To find the biaxial strain in the (0001) plane that gives La (P6_3/mmc) a volume per atom of 33.375 Å³ (within 0.100 Å³), I ran SIESTA with WC at several settings. The calculations can only be done at -2, -1, 0, +1 and +2 %, so those are the values to pick from.

At -1 %, the result was 34.027 Å³. The value so far is too high. We know that stretching a crystal usually gives it more volume. So I tried -2 % next. It gives 33.440 Å³. This lies within the tolerance of the target. The search took two runs.